At which share of N replaced by P does YAl3N4 (Cm) reach an effective electron mass of 0.35 mₑ, within 0.01 mₑ? We answer that by running PBEsol calculations in VASP 6.6.1. Keep in mind that the choices are 25, 50, 75 and 100 %. We can't do a run at any other setting.

At 75 %, the result is 0.47 mₑ. The value is above the target, but one run doesn't tell us which way to move. At 50 % we get 0.37 mₑ. The last step helped but fell short. Going on to 25 %, we get 0.34 mₑ. This is close enough to 0.35 mₑ, within the tolerance, so the search is done after three runs.